Runs with PET-OMAD-S in UPET are to find the biaxial strain in the (11-20) plane at which the density of ZnS (P6_3mc) is 4.248 g/cm³, within 0.006 g/cm³. Settings other than -0.8, 0, +0.8 and +1.6 % cannot be run.

First run at 0 %: 4.208 g/cm³.
So far the value is too low. It is known that stretching a crystal usually lowers its density, so the next run uses -0.8 % and gives 4.248 g/cm³.
The target of 4.248 g/cm³ is met within tolerance, so the search stops here.